Among 8 crystals of three elements, a crystal with a minimum direct gap of 1.05 eV, within 0.10 eV, is sought. Candidates are calculated one after another with PBE, using GPAW. All calculations used structures that had previously been relaxed with PBEsol. Values of mean atomic mass, already available for each candidate, are as follows.

| candidate | structure | mean atomic mass (u) |
|---|---|---|
| YTaO4 | P2_1 | 56 |
| WMoO6 | Cmm2 | 47 |
| Zr3HfSe8 | I-42m | 90 |
| Al3InO6 | R-3 | 29 |
| Al3InN4 | Pmn2_1 | 31 |
| GaIn3P4 | P-43m | 67 |
| Ga4InAs5 | I-4 | 77 |
| TiSiO4 | I-4 | 23 |

For crystals of three elements, the minimum direct gap is mostly smaller where the mean atomic mass is higher, according to earlier results. This relation informs the selection.

For Zr3HfSe8, the first candidate, the result is 0.65 eV. To bring the result up, a candidate with a lower mean atomic mass is needed. The next calculation is for GaIn3P4, with a mean atomic mass of 67 u, and gives 0.87 eV. Joining the last two results by a straight line places the target near a mean atomic mass of 48 u. Among the candidates left, WMoO6 (47 u) is the closest, and its calculation yields 1.06 eV. This lies within the tolerance, and the crystal is accordingly the one being looked for.